The band gap of AlGa6SbAs6 (Cm) should come to 0.470 eV, within 0.020 eV. Calculations in VASP 6.6.1 with PBE show at which pressure this happens. A prior relaxation with PBEsol supplies the structures used here. Runs are possible only at 0, 1, 2 and 4 GPa.

The first try uses 1 GPa and yields 0.390 eV. The result falls short of the target. With one run the direction is unknown, so the next run uses 2 GPa, which gives 0.478 eV. That is within the tolerance. The search ends after two runs.